Screening crystals of two elements by effective hole mass

Among 8 crystals of two elements, one with an effective hole mass of 1.20 mₑ is sought, within 0.02 mₑ. The effective hole mass comes from LDA (VWN) runs in FLEUR, one candidate after the other. All geometries come from an earlier relaxation with rev-vdW-DF2. From earlier calculations, the minimum direct gap is known for every candidate:

```
candidate  structure  minimum direct gap (eV)
BN               R3m                    4.531
InCl          I4/mmm                    1.531
WS2         P6_3/mmc                    1.778
HgCl          I4/mmm                    2.922
WTe2        P6_3/mmc                    0.980
BN              Fmm2                    4.364
AlN         P6_3/mmc                    2.592
MoS2        P6_3/mmc                    1.661
```

For crystals of two elements, earlier results link a larger minimum direct gap to a larger effective hole mass in most cases, which helps pick the next candidate. For InCl, the first candidate, the effective hole mass comes out as 0.60 mₑ. Too low. Next comes HgCl, with a larger minimum direct gap of 2.922 eV. Result: 1.19 mₑ. A match. Search finished after two runs.